## Selection from crystals that contain yttrium by band gap

It was to be found which of 13 crystals that contain yttrium reaches a band gap of 5.44 eV, within 0.20 eV. For this, the candidates were calculated one at a time with r2SCAN, using VASP. The calculations were done on structures that had previously been relaxed with PBE.

The candidates are listed below together with their mean atomic mass, known from before.

```json
[
  {"candidate": "NaYO2", "structure": "R-3m", "mean atomic mass (u)": 36},
  {"candidate": "Y3Sc4InN8", "structure": "Pm", "mean atomic mass (u)": 42},
  {"candidate": "YScO3", "structure": "R3c", "mean atomic mass (u)": 36},
  {"candidate": "YSi", "structure": "rock salt", "mean atomic mass (u)": 58},
  {"candidate": "Y2TaSbO8", "structure": "P2", "mean atomic mass (u)": 51},
  {"candidate": "YSc2AlN4", "structure": "Cccm", "mean atomic mass (u)": 33},
  {"candidate": "LaYRu4Sb4", "structure": "C2/m", "mean atomic mass (u)": 112},
  {"candidate": "YAlSi2O7", "structure": "C2", "mean atomic mass (u)": 26},
  {"candidate": "Y2ScInN4", "structure": "R-3m", "mean atomic mass (u)": 49},
  {"candidate": "YSi", "structure": "Cmcm", "mean atomic mass (u)": 58},
  {"candidate": "Y2AlAg5", "structure": "R-3m", "mean atomic mass (u)": 93},
  {"candidate": "YCd4SbO4", "structure": "P4/mmm", "mean atomic mass (u)": 72},
  {"candidate": "YTlSeO", "structure": "Pmm2", "mean atomic mass (u)": 97}
]
```

The candidates were chosen with the help of earlier results for crystals that contain yttrium, in which a higher mean atomic mass mostly goes together with a smaller band gap.

The first candidate taken was YScO3, and its band gap came out as 5.10 eV. To bring the result up, YSc2AlN4 was taken next, as its mean atomic mass of 33 u is lower. It gave 0.86 eV. The result for YSc2AlN4 moved away from the target, against the rule of thumb, so the mean atomic mass is not all that counts. The search was continued. To bring the result up, YAlSi2O7 was taken next, as its mean atomic mass of 26 u is lower. It gave 5.47 eV. The target of 5.44 eV is met within the tolerance, so this crystal is the one that was sought.